This memo reports a search for the biaxial strain in the (001) plane at which Si2Ge4SnPb (I-4) has a mean nearest-neighbour distance of 2.4551 Å, to within 0.0020 Å. All runs use LDA in CP2K. Only the following settings can be checked: -2, -1, 0, +1 and +2 %.

Starting at 0 % yields 2.4411 Å. At this stage the value is too low. Given that stretching a crystal usually moves its atoms apart, +2 % is the setting to try. It returns 2.4598 Å. Between 0 % and +2 % the target is crossed. A run at +1 % gives 2.4505 Å. Since the results for +1 % and +2 % enclose the target of 2.4551 Å and both lie outside the tolerance, no available setting works. Of the two, +1 % is closer, giving 2.4505 Å. A straight line between them meets the target near +1.5 %.